Which of the 10 crystals of space group Imm2 that contain phosphorus has a shear modulus of 28 GPa, give or take 1 GPa? I checked one candidate at a time with PET-MAD-S 1.6+D3(BJ) calculations in UPET. I have listed the formation energy for every candidate below, as known from earlier calculations.

| candidate | formation energy (eV/atom) |
|---|---|
| In7P6N | -0.2797 |
| Al5SbAs3P | -0.5161 |
| Al3SbAsP | -0.4614 |
| Ga3SbAsP | -0.3471 |
| In3AsP2 | -0.3621 |
| Al4GaP5 | -0.6777 |
| Al5As3P2 | -0.6409 |
| In3SbAsP | -0.2804 |
| In5As3P2 | -0.3630 |
| TaNbP2 | -1.1057 |

The guide here was a trend from earlier results for crystals of space group Imm2 that contain phosphorus, in which a higher formation energy mostly comes with a lower shear modulus. I started with Al3SbAsP, which gave 37 GPa. With the result too high, In3AsP2 came next because of its higher formation energy (-0.3621 eV/atom). It gave 28 GPa. This one fits, and the search ended after two runs.